The goal was to identify which of 9 crystals that contain potassium has a band gap of 2.16 eV to within 0.20 eV. For this purpose, the band gap was calculated with PBE+D3 in VASP, one candidate after another. The candidates and their volume per atom, taken from earlier calculations, are summarised in the following table.

```
candidate,structure,volume per atom (Å³)
KF,rock salt,19.5
KNa2AgO2,I4mm,18.4
KBe2BO3F2,R-3c,12.0
K2SeBr6,Fm-3m,32.3
KC,Immm,26.0
K2BrCl,P4/mmm,35.1
KC,I4_1/acd,26.1
KBe2BO3F2,R32,12.0
K3SbS4,Cmc2_1,29.2
```

For crystals that contain potassium, a larger volume per atom has mostly been found alongside a smaller band gap in earlier results, which informed the order in which candidates were examined. The search started with KC (I4_1/acd), whose band gap comes out as 3.27 eV. The value exceeds the target, and we therefore selected K3SbS4, whose volume per atom of 29.2 Å³ is larger. Its calculation gives 2.18 eV. With agreement within the tolerance, this crystal is the one sought, found after two runs.